# Lattice parameter c across crystals of space group Aem2 that contain arsenic

Among 8 crystals of space group Aem2 that contain arsenic, I searched for one with a lattice parameter c of 11.9338 Å, within 0.0400 Å. The calculations used r2SCAN in VASP, one candidate per run.

For all candidates, the mean atomic mass is known beforehand:

```
candidate     mean atomic mass (u)
MgIn2SnAs4                   84.04
CdSiAs2                      72.58
CdPbAs2                     117.36
CdSnAs2                      95.24
CdGeAs2                      83.72
Al2Ga2SbAs2P                 62.00
CuAg2AsS4                    60.31
ZnGeAs2                      71.96
```

The choice was guided by earlier results for crystals of space group Aem2 that contain arsenic. In those, a higher mean atomic mass mostly came with a larger lattice parameter c. The first candidate is MgIn2SnAs4. Its lattice parameter c comes out as 12.1624 Å. Too high, so I picked CdSiAs2, whose mean atomic mass is lower at 72.58 u. Its result is 11.3113 Å. A straight line through the last two results puts the target at a mean atomic mass of about 80.96 u. CdGeAs2 comes nearest among those left, at 83.72 u. It gives 11.5559 Å. The short answer is that the search found nothing. In total it took three runs. Based on what we computed and on the search rule, the mean atomic mass we need lies between 83.72 u and 84.04 u. I went through the candidates we had not tried yet. None of them has a mean atomic mass in that range. The best we got was 12.1624 Å, for MgIn2SnAs4.